The question is which of 10 crystals that contain zinc has a band gap of 2.3 eV. A tolerance of 0.1 eV is allowed. Each candidate is calculated one at a time with PBEsol in GPAW 26.7.0. The crystal structures were relaxed beforehand with PBE.

Below, each candidate appears with its known mean atomic mass.

```
candidate,mean atomic mass (u)
MgZn2SeS2 (P3m1),49.69
Mg2ZnO3 (P-6m2),27.00
Sc2ZnPbO6 (P-6m2),45.85
Zn2HgSbP (P4mm),96.82
Zn3In (Pmm2),77.74
Zn8Te3Se2S3 (Pm),72.50
ZnCd2Pt (Pmm2),121.32
ZnCdTe2 (P-4m2),108.25
Mg2ZnSiO5 (Cmme),24.67
Zn2In2O5 (P6_3/mmc),48.93
```

Earlier results for crystals that contain zinc show a pattern. Those with a higher mean atomic mass mostly have a smaller band gap. This guides the choice.

1. The first calculation is for Sc2ZnPbO6. It yields 0.0 eV.
2. The value is too low. We choose Mg2ZnSiO5, whose mean atomic mass is lower, at 24.67 u. It returns 2.3 eV.

The result meets 2.3 eV. So this crystal is the answer.